NbMnP (Pnma): maximum atomic spin moment as controlled by strain along [010] under uniaxial stress

The question addressed here is what strain along [010] under uniaxial stress gives NbMnP (Pnma) a maximum atomic spin moment of 1.13 μB, to within 0.01 μB. Each step is a calculation with PBE, carried out in GPAW 26.7.0. The available settings are limited to -3, -2, -1 and 0 %.

Starting at 0 %, the value obtained is 1.11 μB. An undershoot at the very first run, which used the outermost setting, leaves a single direction open. Moving one step in that direction, to -2 %, gives 1.20 μB.

The target lies between the results at -2 % and 0 %, so -1 %, between the two, is tried next. It gives 1.16 μB. Between the neighbouring settings -1 % and 0 % the result passes through 1.13 μB, but no available setting lands within the tolerance. The best is 0 %, which gave 1.11 μB. By linear interpolation the target would be reached at about -0.4 %.